To find which of 15 crystals of space group I4/mmm reaches a maximum zone-centre phonon frequency without LO shift of 636.5 cm⁻¹ within 30.0 cm⁻¹, the candidates are calculated in turn with PBE in the unnamed code.

Before the search begins, the volume per atom of each candidate is taken from earlier calculations and listed in the table that follows.

| candidate | volume per atom (Å³) |
|---|---|
| Pt3W | 15.5 |
| Sr2CaCl6 | 29.9 |
| K3Na2Br5 | 34.0 |
| Co2Au | 13.4 |
| Zr3GeO8 | 10.8 |
| Li2Nb2PbO7 | 12.2 |
| Li2Ta2PbO7 | 12.3 |
| ZrAg2 | 19.2 |
| CaO2 | 12.8 |
| Sc3Al2N5 | 10.4 |
| HfSi2 | 16.2 |
| Ca4TaNbAl2O12 | 11.8 |
| Y2Sc3N5 | 12.9 |
| NaLiO | 14.8 |
| GdPd2P2 | 16.9 |

For crystals of space group I4/mmm, earlier results indicate that the maximum zone-centre phonon frequency without LO shift is mostly lower where the volume per atom is larger. The search uses this to decide which candidate to try.

The first calculation is for GdPd2P2. Its maximum zone-centre phonon frequency without LO shift comes out as 434.6 cm⁻¹. The last result falls short of the target, so Ca4TaNbAl2O12 is calculated next, with a smaller volume per atom of 11.8 Å³. It gives 984.9 cm⁻¹. By a straight line through the two latest results, the target lies near a volume per atom of 15.0 Å³. So next is NaLiO, at 14.8 Å³: 561.0 cm⁻¹. From the last two points, a straight line predicts a volume per atom of roughly 14.3 Å³. The nearest remaining crystal is Co2Au, with 13.4 Å³. It yields 246.9 cm⁻¹. The value for Co2Au went in the wrong direction, despite what the volume per atom suggested. The volume per atom alone does not fix the result, so the search carries on. Because the value is too low, the search turns to Li2Ta2PbO7, which has a smaller volume per atom (12.3 Å³). The calculation gives 757.9 cm⁻¹. The last result exceeds the target, so Y2Sc3N5 is calculated next, with a larger volume per atom of 12.9 Å³. It gives 624.8 cm⁻¹. Y2Sc3N5 meets the target with 624.8 cm⁻¹, after six runs.